Selecting by effective hole mass from a set of crystals that contain beryllium

Among 11 crystals that contain beryllium, one with an effective hole mass of 0.42 mₑ, within 0.01 mₑ, is to be found. Candidates are calculated one by one with LDA (VWN) in FLEUR. A relaxation with PBEsol preceded these calculations and provided the crystal structures. Earlier calculations give the band gap of each candidate, listed in the table below.

```
candidate,structure,band gap (eV)
BeSe,wurtzite,3.07
BeTe,wurtzite,2.15
Na2Be2SbAs,P-6m2,0.69
ZnBeS2,P-4m2,2.89
LiBeP,P4/nmm,1.07
MgBeSe2,R-3m,0.89
BeCd2S3,P3m1,1.38
BeO,wurtzite,7.57
ZnBeS2,P3m1,2.89
K2Be2SbAs,P-6m2,0.47
BeS,wurtzite,3.41
```

We can be guided by a trend seen before in crystals that contain beryllium: those with a larger band gap mostly have a larger effective hole mass.

A calculation for K2Be2SbAs comes first and yields 0.31 mₑ. The result is below the target. The next candidate should have a larger band gap, so we take LiBeP (1.07 eV) and obtain 0.35 mₑ. A straight line through the last two results puts the target at a band gap of about 2.12 eV. Of the remaining crystals, BeTe comes nearest (2.15 eV), and it gives 0.35 mₑ. Too low. We therefore choose ZnBeS2 (P-4m2), whose band gap is larger (2.89 eV), and find 0.42 mₑ. This is the crystal we were looking for, so the search ends after four runs.